Identifying a crystal with a target volume per atom among crystals that contain selenium

Which of 8 crystals that contain selenium has a volume per atom of 25.6 Å³, within 0.3 Å³? We calculated the volume per atom with LDA in Quantum ESPRESSO 7.5, one candidate at a time. For all candidates, the mean atomic mass is known in advance, as listed below.

\begin{tabular}{lr}
\hline
candidate & mean atomic mass (u) \\
\hline
TeSe (P3\_221) & 103.3 \\
ZrSeS (P3m1) & 67.4 \\
Hg4SeS3 (P3m1) & 122.2 \\
Mo2TeSe3 (P3m1) & 92.7 \\
MgZn2Se3 (P3m1) & 65.3 \\
MoSe2 (P6\_3/mmc) & 84.6 \\
CdPbTeSe (P3m1) & 131.5 \\
Cd2SeS (Pmn2\_1) & 84.0 \\
\hline
\end{tabular}

For crystals that contain selenium, earlier results indicate that the volume per atom is mostly larger where the mean atomic mass is higher. The search made use of this relation. The first candidate, MgZn2Se3, gives a volume per atom of 22.7 Å³. With the value below the target, the search moved to MoSe2, a crystal with a higher mean atomic mass (84.6 u), which gives 19.3 Å³. Contrary to the rule of thumb, the result for MoSe2 moved away from the target, indicating that the mean atomic mass is not the only factor. As the result falls short of the target, we turned to a crystal with a higher mean atomic mass, namely Hg4SeS3 (122.2 u), which yields 25.5 Å³. The result lies within the tolerance, and this crystal is therefore the one sought.